**Search over biaxial strain in the (010) plane for a target mean nearest-neighbour distance of ZrTi3O8 (C222)**

Using the unnamed code with r2SCAN, we change the biaxial strain in the (010) plane for ZrTi3O8 (C222) until its mean nearest-neighbour distance lies within 0.0020 Å of 1.9727 Å. Only 0, +0.8, +1.6 and +2.4 % are available as settings for the runs.

A first calculation at 0 % yields 1.9414 Å. The value so far is too low. Since stretching a crystal usually moves its atoms apart, the next setting is +0.8 %, which gives 1.9524 Å.

A straight line through the last two results points to roughly +2.28 %. We take +2.4 %, the nearest setting available, and get 1.9737 Å. The result is close enough to 1.9727 Å, and the search ends here.